**Density of TiTaNb2Ru4 (Amm2) as a function of pressure**

This memo describes a search for the pressure at which TiTaNb2Ru4 (Amm2) has a density of 10.976 g/cm³, with a tolerance of 0.010 g/cm³. The calculations use MACE-MPA-0 in MACE. Only the following settings can be evaluated: 0, 2, 4 and 6 GPa.

The starting point is 0 GPa. The result there is 10.781 g/cm³.

With the result too low, the next setting is chosen on the side indicated by physics: pressure raises the density. The run at 4 GPa returns 10.974 g/cm³. This is within the tolerance of the target, and the search ends.